### Finding the right pressure for the density of GaInSbN (P3m1)

You wanted to know what pressure brings the density of GaInSbN (P3m1) to 6.49 g/cm³, give or take 0.01 g/cm³. I ran rVV10 calculations in the unnamed code to find out. The set-up only allows runs at 0, 0.5, 1 and 1.5 GPa, so I can't check any intermediate values.

A first calculation at 0.5 GPa came out at 6.36 g/cm³. Because pressure raises the density, a value that is too low tells you which side of the range to search. I therefore went to 1 GPa and got 6.43 g/cm³.

A straight line through the last two runs reaches the target at about 1.43 GPa. The nearest available setting is 1.5 GPa, which gave 6.49 g/cm³. That falls within the tolerance, so no further runs were needed.